Tuning the biaxial strain in the (0001) plane to reach a chosen mean nearest-neighbour distance in MgZnO2 (P3m1)

Which biaxial strain in the (0001) plane brings the mean nearest-neighbour distance of MgZnO2 (P3m1) to 1.9511 Å? We accept anything within 0.0007 Å. To find out, we run PBEsol+D3(BJ) in SIESTA 5.4.2. Nothing between the listed points is computed. The available settings are -2.25, -1.5, -0.75 and 0 %.

At −0.75 %, the first run gives 1.9560 Å. Right now we are too high. From physics, stretching a crystal usually moves its atoms apart. So the next run should use −1.5 %. That run gives 1.9514 Å. This is close enough to 1.9511 Å. We are done, after two runs.